## Crystals that contain calcium: crystal with a given mean nearest-neighbour distance

Task: among 13 crystals that contain calcium, find one with a mean nearest-neighbour distance of 2.40 Å (tolerance 0.03 Å). Method: MACE-MPA-0, in MACE, one candidate per run.

Candidates and their known mean atomic mass:

| candidate | mean atomic mass (u) |
|---|---|
| CaLi2Si (Pm-3m) | 20.5 |
| SrCaNb2O6 (Fm-3m) | 41.0 |
| CaCO3 (R-3c) | 20.0 |
| CaPbO2 (Pmma) | 69.8 |
| CaSn2PbO6 (P4/mmm) | 58.1 |
| CaHfPd4P4 (C2/m) | 76.8 |
| Ca2ZnO3 (P-3m1) | 32.3 |
| Ca2Co2O5 (P4/mmm) | 30.9 |
| CaCd2PbO4 (P4/mmm) | 67.0 |
| CaCeZr2O7 (Imma) | 43.1 |
| SrCa3Nb2O9 (P-3m1) | 35.8 |
| CaLa2MoO6 (R-3) | 51.0 |
| CaAuAs (P6_3/mmc) | 104.0 |

Among crystals that contain calcium, a higher mean atomic mass has mostly gone with a larger mean nearest-neighbour distance in earlier results. The choice of candidate follows this trend. Starting with CaLa2MoO6, the mean nearest-neighbour distance comes out as 2.15 Å. Too low. Next candidate, higher in mean atomic mass: CaPbO2 (69.8 u), with 2.32 Å. The linear estimate for the mean atomic mass is about 78.6 u, and of the remaining candidates CaHfPd4P4 comes nearest, with 76.8 u. It gives 2.42 Å. The result matches the target 2.40 Å, so this is the crystal looked for. The search stops after three runs.